# Screening of films with (010) faces by ionisation energy

A crystal with an ionisation energy of 6.580 eV (tolerance 0.080 eV) is sought among 11 films with (010) faces. Each candidate is calculated in turn, using PBEsol in GPAW.

The band gap of each candidate, taken from earlier calculations, is listed below.

\begin{tabular}{lrrr}
\hline
candidate & crystal structure & film & band gap (eV) \\
\hline
Bi3SbTe3Se3(010) & Cm & 8.5 Å & 0.745 \\
Al2GaAs3(010) & Imm2 & 6.0 Å & 0.224 \\
Ga5Sb4As(010) & Cm & 8.5 Å & 0.642 \\
Si2CSO(010) & Cc & 9.3 Å & 2.003 \\
CdAs(010) & Pbca & 7.8 Å & 0.669 \\
CsHClF(010) & Ima2 & 3.4 Å & 5.035 \\
RuAs2(010) & Pnnm & 15.4 Å & 0.149 \\
Zn5Te4Se(010) & Cm & 8.5 Å & 1.843 \\
Zn2CdHgS4(010) & Cm & 7.9 Å & 1.802 \\
YS2(010) & C2/m & 8.5 Å & 1.745 \\
TlBiCl4(010) & Cmmm & 10.1 Å & 1.909 \\
\hline
\end{tabular}

Among films with (010) faces, earlier results indicate that a larger band gap mostly goes with a higher ionisation energy. The choice of candidates was guided by this. Starting with Bi3SbTe3Se3(010), an ionisation energy of 4.858 eV is obtained. Since the result is too low, CsHClF(010) follows, its band gap being larger at 5.035 eV. It gives 6.553 eV. With this result the search ends, since this crystal is the one being looked for.